**Search for a target band gap among crystals that contain zirconium**

The aim is to find, among 12 crystals that contain zirconium, a crystal whose band gap equals 1.38 eV to within 0.10 eV. Candidates are evaluated successively by PBEsol calculations with VASP.

The mean nearest-neighbour distance of each candidate, known from earlier calculations, is listed below.

```
candidate	mean nearest-neighbour distance (Å)
Zr2MoN3 (P-3m1)	2.22
KLaZr2Se6 (P4/mmm)	2.78
ZrNiSi2Ge2 (C2)	2.61
ZrW2MoN4 (P2/m)	2.17
BaSrZrNbO6 (Pmmm)	2.20
BaZrSn2O7 (Imma)	2.11
Zr2HfGeO8 (I-4)	1.94
ZrHfGe2O6 (Pmm2)	2.05
ZrGeSn2O8 (Pm)	2.00
Sr2ZrHfO6 (Amm2)	2.16
MgZrAl2O6 (R32)	1.91
Zr2Si2GeSnN8 (Pm)	1.85
```

For crystals that contain zirconium, prior data suggest that the mean nearest-neighbour distance and the band gap move in opposite directions: a larger mean nearest-neighbour distance mostly coincides with a smaller band gap. This relation is used to guide the search.

The initial candidate, ZrNiSi2Ge2, returns a band gap of 0.00 eV.

The value lies below the target. The next candidate, Zr2MoN3, has a smaller mean nearest-neighbour distance of 2.22 Å and gives 0.00 eV.

With the result too low, ZrGeSn2O8 is selected for its smaller mean nearest-neighbour distance (2.00 Å). Its calculated value is 1.40 eV.

This identifies the crystal sought, and no further candidates need to be examined.